**The maximum zone-centre phonon frequency without LO shift of crystals of space group Fm-3m: selecting a candidate with a desired value**

Among 16 crystals of space group Fm-3m, a crystal is sought with a maximum zone-centre phonon frequency without LO shift of 238 cm⁻¹, within a tolerance of 20 cm⁻¹. The maximum zone-centre phonon frequency without LO shift of each candidate is calculated in turn with SevenNet-0, using SevenNet 0.13.0.

For each candidate, the volume per atom has been determined in earlier calculations. These values are collected below.

```
candidate  volume per atom (Å³)
AlFe3                     11.83
RbLi2BiI6                 53.19
K2CuPbCl6                 29.16
Ca2SbPS6                  22.90
Ca2TiSnO6                 12.62
TaInSn2O6                 14.04
K2GaCuCl6                 24.22
La2HfCuS6                 21.89
CsGaCl3                   29.78
Ba2CoMoO6                 13.85
SrZrRu2O6                 12.12
Ca2TiBiO6                 13.97
SrHfRu2O6                 12.12
Ba2ZrTaO6                 14.77
TiSnF6                    19.91
TiSnH6                    12.67
```

For crystals of space group Fm-3m, earlier results suggest that a larger volume per atom usually accompanies a lower maximum zone-centre phonon frequency without LO shift, and the candidates are chosen with this in mind.

For Ba2CoMoO6, the first candidate, the calculation yields 734 cm⁻¹. The result lies above the target. A candidate with a larger volume per atom is therefore selected, namely K2GaCuCl6, at 24.22 Å³, and its calculation yields 279 cm⁻¹. Being too high, this value points to a crystal with a larger volume per atom. CsGaCl3, with 29.78 Å³, is calculated next and gives 251 cm⁻¹. The search thus concludes with CsGaCl3, whose value of 251 cm⁻¹ meets the target.